The goal is the pressure at which ScP (rock salt) has a mean nearest-neighbour distance of 2.60 Å, to within 0.01 Å. Each run uses MACE-MPA-0 in MACE. Only 0, 4, 8, 12 and 16 GPa are open to calculation.

The first setting tried is 0 GPa. It yields 2.66 Å. So far the result is too high. We know that pressure usually brings the atoms closer together. That points to 8 GPa, which gives 2.60 Å. This meets the target, 2.60 Å, within the tolerance. The search took two runs.